**Biaxial strain in the (0001) plane needed for a target density of In6SbAs3P2 (P3m1)**

Which biaxial strain in the (0001) plane brings the density of In6SbAs3P2 (P3m1) to 6.57 g/cm³, within 0.01 g/cm³? Calculations with PBEsol, done in VASP, settle this. Calculations can be done at 0, +1, +2 and +3 % and at no other setting.

First run at 0 %. Result: 6.70 g/cm³. Result so far: too high. From physics, stretching a crystal usually lowers its density. The search therefore continues with +1 %, which gives 6.64 g/cm³. The last two runs define a straight line. It meets the target near +2.2 %. The closest setting is +2 %, which gives 6.59 g/cm³. The step helped, but more is needed. At +3 %, the run gives 6.54 g/cm³. The target 6.57 g/cm³ falls between two neighbouring settings, +2 % and +3 %. Neither result is within the tolerance. The search stops here. The nearest result comes from +2 % and is 6.59 g/cm³. Interpolating linearly, the target would be reached at about +2.4 %.